AlInP2 (P-4m2): minimum direct gap against strain along [100] under uniaxial stress

For AlInP2 (P-4m2), the strain along [100] under uniaxial stress is adjusted until the calculated minimum direct gap lies within 0.01 eV of 2.21 eV. All runs use G0W0@LDA in ABINIT 10.8.3. The atomic positions and cell shapes come from an earlier relaxation with PBEsol. Runs can be performed at -3.6, -2.4, -1.2 and 0 %, and at no other setting.

The search begins at 0 %, where the value obtained is 2.41 eV. An extreme setting was used first and gave a value above the target. The search is thus confined to the settings on the opposite side, of which -2.4 % is taken next. It yields 2.30 eV. A straight line through the two most recent runs puts the target at roughly -4.4 %. The next run uses -3.6 %, the closest possible setting, and yields 2.20 eV. The deviation from 2.21 eV is within the tolerance. The search is complete after three runs.

All runs described above are listed below in the order in which they were made.

| strain (%) | minimum direct gap (eV) |
|---|---|
| 0 | 2.41 |
| -2.4 | 2.30 |
| -3.6 | 2.20 |